**Search for a target longitudinal speed of sound among crystals of three elements**

Among 14 crystals of three elements, a crystal with a longitudinal speed of sound of 6.22 km/s, within 0.10 km/s, is sought. Candidates are calculated one after another with PET-MAD-S 1.6, using UPET 0.3.1. Values of the volume per atom from earlier calculations are available for all candidates and are collected below.

```
candidate                   volume per atom (Å³)
YTaC2 (R-3m)                                13.3
Al6Cu2Ru (P-3m1)                            16.2
Ru3WO8 (Pmmm)                               10.7
CaSn3Te4 (Pm-3m)                            32.4
InCu2Au (P-3m1)                             16.1
Al5InAs6 (Pmm2)                             23.7
CsHgCl3 (cubic perovskite)                  30.2
InCuTe2 (P3m1)                              30.2
WMo2N3 (Cm)                                 10.0
ZrHf3Re8 (P3m1)                             17.1
ZnHg2Te3 (Imm2)                             33.0
SrHfO3 (cubic perovskite)                   13.9
Mo2Si3Ge (Amm2)                             13.7
Cu2RuMo (P4/mmm)                            13.2
```

Earlier results show a trend for crystals of three elements: those with a larger volume per atom mostly have a lower longitudinal speed of sound. Candidates are chosen with this in mind. Beginning with CaSn3Te4, the calculation yields a longitudinal speed of sound of 3.47 km/s. This is below the target, so a crystal with a smaller volume per atom is taken next. The choice is ZrHf3Re8, whose volume per atom is 17.1 Å³, and it gives 3.72 km/s. Since the value falls short of the target, the next candidate should have a smaller volume per atom. The calculation for WMo2N3, whose volume per atom is 10.0 Å³, gives 6.82 km/s. The straight line defined by the two most recent results reaches the target at a volume per atom near 11.4 Å³. Accordingly, Ru3WO8 is calculated next, its volume per atom of 10.7 Å³ being the closest among those left. The result is 6.81 km/s. As the value is too high, a candidate with a larger volume per atom is selected, namely Mo2Si3Ge, with 13.7 Å³. Its result is 7.67 km/s. The result for Mo2Si3Ge moved away from the target, contrary to the rule of thumb, which shows that the volume per atom is not the only factor. The search continues. Since the value exceeds the target, the next candidate should have a larger volume per atom. The calculation for Al6Cu2Ru, whose volume per atom is 16.2 Å³, gives 6.19 km/s. This lies within the tolerance, and the crystal is accordingly the one being looked for.